## Finding the thickness of a film with (100) faces that gives TiCdCu2S4 (I-42m) a target electron affinity

The question here is at which thickness of a film with (100) faces the electron affinity of TiCdCu2S4 (I-42m) reaches 5.68 eV, within 0.05 eV, and we answer it with PBE calculations in SIESTA 5.4.2. Structure relaxation was done separately with PBEsol before the calculations shown here. Only the settings 5.4, 8.2, 10.9 and 13.6 Å are available for runs, so the search is limited to these.

A first run at 8.2 Å comes out at 5.51 eV. Since the value is too low and one point alone gives no direction, we try 10.9 Å next, which yields 5.52 eV.

The value changed the right way but fell short, so we push on to 13.6 Å, which yields 5.65 eV. That is close enough to the target of 5.68 eV, and no further runs are needed.

The runs discussed so far are summarised below, from first to last.

\begin{tabular}{lr}
\hline
thickness (Å) & electron affinity (eV) \\
\hline
8.2 & 5.51 \\
10.9 & 5.52 \\
13.6 & 5.65 \\
\hline
\end{tabular}